At which pressure does the volume per atom of KLaHf2O6 (Amm2) reach 13.31 Å³, within 0.03 Å³? Calculations with PBEsol in VASP are used to answer this. Calculations are available at 0, 2, 4 and 8 GPa and at no other settings.

We begin at 0 GPa, where the calculation yields 13.63 Å³. It is known that pressure lowers the volume per atom. Given a value that is too high, the search turns to 4 GPa, where the result is 13.31 Å³. The target of 13.31 Å³ is thereby met within the tolerance, after two runs in all.